We want to find the strain along [1-100] under uniaxial stress that brings the volume per atom of HfTiN2 (P-6m2) to 10.49 Å³, within 0.01 Å³. The volume per atom is calculated with PBEsol, using VASP. The available settings are limited to -1, 0, +1 and +2 %, and no runs are possible between or beyond them.

We start at 0 %, which gives 10.36 Å³. With the result too low, the choice of the next setting follows from the fact that stretching a crystal usually gives it more volume. Running +1 % gives 10.42 Å³.

The straight line through the last two points crosses the target at about +2.2 %. Running at +2 %, the closest available setting, gives 10.49 Å³. With this result inside the tolerance, the search for 10.49 Å³ is complete after three runs.

The following table gives each run in turn, in the same order as the calculations were done.

| strain (%) | volume per atom (Å³) |
|---|---|
| 0 | 10.36 |
| 1 | 10.42 |
| 2 | 10.49 |